The question is at which biaxial strain in the (001) plane the density of SrCoO3 (cubic perovskite) reaches 5.76 g/cm³, within 0.01 g/cm³. Calculations with PBE in VASP 6.6.1 answer it. Runs are available only at -2.4, -1.6, -0.8 and 0 %.

The first run, at -1.6 %, gives 5.79 g/cm³.

So far the result is too high. Because stretching a crystal usually lowers its density, the search moved to 0 %. That run gave 5.73 g/cm³.

A straight line through the last two runs reaches the target at about -0.80 %. The nearest available setting is -0.8 %. It gives 5.76 g/cm³.

The target of 5.76 g/cm³ is reached within the tolerance. The search ends here after three runs.